## Finding the strain along [110] under uniaxial stress that gives Ca2GeO4 (I4/mmm) the band gap we want

Our task is to find the strain along [110] under uniaxial stress at which Ca2GeO4 (I4/mmm) has a band gap of 3.20 eV, within 0.01 eV. We shall do this by running LDA calculations in FLEUR. These calculations start from crystal structures that had been relaxed with another method, namely HSE06. We are limited to a fixed set of settings here, namely 0, +0.5, +1 and +1.5 %, so no other values can be chosen.

Starting at 0 %, we obtain 3.23 eV. Our first run sat at one end of the range of settings, and the value it gave was too high. The only way forward is towards the other end, so we try +0.5 % next and obtain 3.20 eV. That is close enough to the target of 3.20 eV, and we can stop.